The question here is at which biaxial strain in the (100) plane the Fermi velocity of VPt2 (Immm) reaches 4.744 ×10⁵ m/s, within 0.020 ×10⁵ m/s. We'll answer it with r2SCAN calculations in VASP 6.6.1. Keep in mind that the choices are -1.2, 0, +1.2 and +2.4 %. We can't do a run at any other setting.

Our first run is at 0 %, and it comes out at 4.921 ×10⁵ m/s. That's too high, and from one run we can't tell which way to go, so we try -1.2 %. It gives 4.754 ×10⁵ m/s. This result meets the target within the tolerance, and with two runs made, we're finished.